The task is to determine the number of layers that brings the band gap of NiBr2 (R-3m) to 0.667 eV ± 0.007 eV, by calculations with PBE+D3(BJ) in GPAW 26.7.0. Calculations are available only at 1, 2, 3 and 4 layers.

The first run, at 1 layer, gives 0.807 eV. A value too high at the extreme setting leaves settings on one side only. Of these, 2 layers comes next. Its result is 0.722 eV. The target has not yet been reached in this direction, so 3 layers, further along, is tried next and gives 0.687 eV. Since the last change fell short of the target, the search goes further, to 4 layers. It yields 0.668 eV. With the target at 0.667 eV, the result falls within the tolerance. The search therefore stops.